This search covers 12 crystals that contain oxygen. The goal is a shear modulus of 18.5 GPa within 2.0 GPa, and we calculate candidates one at a time using MACE-MPA-0 in MACE 0.3.16.

Earlier calculations give the formation energy of each candidate, listed below.

```
candidate,structure,formation energy (eV/atom)
BaSr2Nb3O9,P-3m1,-2.91
Dy2TaNbO8,P2,-3.37
Th2PIO2,P4mm,-2.59
SrTi2SnO6,Amm2,-2.90
Ba2ZnHgO4,P2,-1.84
ScGaBi2O6,R3,-2.09
Ti4AlInO2,P-6m2,-1.44
HfTa3O8,Cmmm,-2.81
LaTiSO2,P4/mmm,-2.66
BaSrZr2O6,Fm-3m,-3.36
BaSrZrRuO6,Cm,-2.52
Mg2AlInP2O10,P2_1,-2.61
```

Earlier results for crystals that contain oxygen show that those with a higher formation energy mostly have a lower shear modulus, which helps choose where to look next.

First up is LaTiSO2, with a shear modulus of 53.1 GPa.

Being too high, this points towards a higher formation energy. The candidate Ba2ZnHgO4, with a formation energy of −1.84 eV/atom, gives 18.0 GPa.

With that, the crystal we were after is found, after two runs.